r2SCAN calculations in the unnamed plane-wave code are run one candidate at a time to find which of 8 crystals that contain oxygen has a refractive index of 1.94, within 0.02. Before these calculations, all structures were relaxed with PBEsol.

For the candidates, earlier calculations provide the minimum direct gap listed here.

```
candidate	structure	minimum direct gap (eV)
AlCuO2	R-3m	2.87
YScSi2O7	C2	5.56
Ba2ZrPbO6	I4/m	2.70
Zr3TiO8	I-42m	3.99
Ba2TiPbO6	Fm-3m	2.08
Hf3TiO8	I-42m	3.98
Ba2HfPbO6	I4/m	2.78
Al2O3	R-3	6.80
```

For crystals that contain oxygen, earlier results indicate that the refractive index is mostly lower where the minimum direct gap is larger, which informs the choice of candidate.

1. Starting with Ba2TiPbO6, the refractive index comes out as 2.34.
2. Too high. Next comes Zr3TiO8, whose minimum direct gap is larger at 3.99 eV, and it gives 2.30.
3. Since the result is too high, Al2O3 is chosen for its larger minimum direct gap (6.80 eV). It gives 1.72.
4. A straight line through the last two results puts the target at a minimum direct gap of about 5.73 eV. Of those left, YScSi2O7 comes nearest (5.56 eV), and it gives 1.80.

The search ends without a match. Based on the results so far and the rule guiding the search, the wanted crystal should have a minimum direct gap between 3.99 eV and 5.56 eV, but none of the untried candidates falls in that range. The closest result was that of YScSi2O7, at 1.80.